Effect of thickness of a film with (11-20) faces on the band gap of Sr2H3I (P-3m1)

At what thickness of a film with (11-20) faces does the band gap of Sr2H3I (P-3m1) come to 2.127 eV, within 0.040 eV? Calculations with LDA in VASP 6.6.1 answer this. The calculations use structures relaxed earlier with PBE. The computed data cover only the settings 4.2, 6.4, 8.5 and 10.6 Å.

The first run, at 8.5 Å, gives 2.314 eV. To learn which way lowers the value, which is too high, a second run at 4.2 Å follows, with 2.851 eV. Reversing direction, the next run at 10.6 Å yields 2.116 eV. The target of 2.127 eV is thus met within the tolerance.

The runs are tabulated below in order of execution.

```json
[
  {"thickness (Å)": 8.5, "band gap (eV)": 2.314},
  {"thickness (Å)": 4.2, "band gap (eV)": 2.851},
  {"thickness (Å)": 10.6, "band gap (eV)": 2.116}
]
```